I want the pressure at which H2C5S2N2 (P2_1/c) has a lattice parameter b of 5.618 Å, to within 0.010 Å. The runs are HSE06+D3 calculations in VASP. The settings available to me are 0, 2, 4 and 6 GPa, and no others.

At 0 GPa the first run gives 5.843 Å. The last result is too high, and pressure usually shortens the lattice parameters. I therefore chose 4 GPa as the next setting. Result: 5.621 Å. That is within the tolerance. At 4 GPa the value is 5.621 Å, reached after two runs.